# Screening crystals that contain gallium for a chosen shear modulus

Which of 10 crystals that contain gallium has a shear modulus of 63 GPa, within 2 GPa? I calculated the shear modulus with MACE-MPA-0 in MACE, one candidate at a time. Earlier calculations give the formation energy of all candidates, as listed below.

```
candidate,structure,formation energy (eV/atom)
Al3GaSbAs2P,Cm,-0.379
Ga12BiSb4AsP6,Cm,-0.223
ScCrGa2,P4/mmm,-0.224
ScAlGaN3,Imm2,-1.017
Sc2Al4GaInO12,P1,-2.948
AlGa3In2As5P,Cm,-0.326
GaIn3SbAs3,Amm2,-0.186
Ga2PdPt5,I4/mmm,-0.452
AlGa2InO6,R3,-2.179
Ga2In3AsN4,R3m,-0.027
```

For crystals that contain gallium, earlier results indicate that a higher formation energy mostly goes with a smaller value of shear modulus, and I chose the candidates with this in mind. A first run for Ga12BiSb4AsP6 gives 27 GPa. Since the result is too low, the next candidate has a lower formation energy. I chose ScAlGaN3 (-1.017 eV/atom), which gives 107 GPa. The linear estimate from the last two results is a formation energy of about -0.580 eV/atom. Among the remaining crystals, Ga2PdPt5 with -0.452 eV/atom is nearest, and its result is 62 GPa. This is the crystal sought, with a value that matches 63 GPa within the tolerance.